# Crystals that contain titanium: screening by formation energy

The aim is to find, among 14 crystals that contain titanium, one with a formation energy of −2.032 eV/atom (tolerance 0.100 eV/atom). Candidates are calculated one by one using PBEsol in VASP 6.6.1.

Earlier calculations give the following values of mean nearest-neighbour distance for the candidates:

```
candidate	structure	mean nearest-neighbour distance (Å)
HfTiH4	P4/nmm	1.9511
SrCaTi2O6	Fm-3m	2.0957
ZrTiAl6	I4mm	2.7725
Zr2TiMoSi8	P2	2.5415
ZrTi2CN2	I4/mmm	2.1046
Ti2TaSiC2	P3m1	2.2133
HfTiCuSb3	Pmm2	2.8021
Ti2Ta2NbIr5	P4/mmm	2.7226
TiNi2Sb	P6_3/mmc	2.5015
BaSrZrTiO6	Pmmm	2.1605
Ti2TaNbV2N6	C2	2.0687
TiPdGe	half-Heusler	2.5478
Sc3TiN4	Pm-3m	2.1988
TiNbO4	R-3m	2.0977
```

Earlier work on crystals that contain titanium suggests that their mean nearest-neighbour distances and formation energies mostly rise together, a larger mean nearest-neighbour distance going with a higher formation energy. That guided the selection here.

BaSrZrTiO6 is calculated first and gives −3.299 eV/atom. With the result too low, the next choice is TiNi2Sb, which has a larger mean nearest-neighbour distance (2.5015 Å). The calculation gives −0.470 eV/atom. Draw a straight line through the last two results. It reaches the target near a mean nearest-neighbour distance of 2.3132 Å. The closest remaining candidate is Ti2TaSiC2 (2.2133 Å), and it gives −0.855 eV/atom. The value is above the target, so Sc3TiN4 is chosen for its smaller mean nearest-neighbour distance of 2.1988 Å. Its result is −2.045 eV/atom. The search ends with this crystal, whose result is within the tolerance.